### Selecting a crystal from crystals that contain cobalt by its quasiparticle mass enhancement

The target is a quasiparticle mass enhancement of 1.165, within 0.050, and the candidates are 13 crystals that contain cobalt. Calculations with PBEsol+DMFT in w2dynamics are run for one candidate after another. The crystal structures used here were relaxed beforehand with r2SCAN. DMFT describes the paramagnet at 600 K. For each candidate, the maximum lasting d-shell moment is already known from previous calculations and is listed below.

\begin{tabular}{lrr}
\hline
candidate & structure & max. lasting moment of a d shell (μB) \\
\hline
CoPb2 & I4/mcm & 0.46 \\
LiCo2Ge & Heusler & 0.14 \\
Co3Ni3Ir & R3m & 0.97 \\
CoTe2 & CdI2 type & 0.07 \\
CoMo & CsCl type & 1.02 \\
NbAl5Co4 & P4/mmm & 0.20 \\
Co3Ni3Ru & R3m & 0.96 \\
VCo2SiGe & Cmcm & 1.70 \\
Al4CoCu & C2/m & 0.07 \\
Ti2FeCoSb2 & R3m & 0.94 \\
TaAlCo2 & Heusler & 0.49 \\
Co3Si & P6\_3/mmc & 0.27 \\
Ga4Co6Ge3Sn & C2 & 0.25 \\
\hline
\end{tabular}

Among crystals that contain cobalt, a larger maximum lasting d-shell moment has mostly gone with a larger quasiparticle mass enhancement in earlier results. This trend guides the choice of candidates.

The first calculation is for Co3Si. Its quasiparticle mass enhancement comes out as 1.538.

The result is above the target. The search therefore moves to a crystal with a smaller maximum lasting d-shell moment, CoTe2 (0.07 μB), which gives 1.169.

With this result inside the tolerance, the crystal is identified, and the workflow stops after two runs.